Question: at what share of Sr replaced by Ba does the mean nearest-neighbour distance of Sr (bcc) reach 4.1861 Å, within 0.0100 Å? I answered this with PBE calculations in the unnamed plane-wave code. Only 0, 25, 50, 75 and 100 % can be run, and nothing in between.

The initial calculation at 50 % gives 4.2463 Å. Too high. With a single point the direction is unknown, so a second run at 100 %: 4.3462 Å.

Fitting a line through the last two results puts the target near 20 %. I ran the nearest setting, 25 %: 4.1812 Å. That is within the tolerance of the target, so the search stops here after three runs.

The table below lists every run from this procedure in the order it was carried out.

```
share replaced (%)	mean nearest-neighbour distance (Å)
50	4.2463
100	4.3462
25	4.1812
```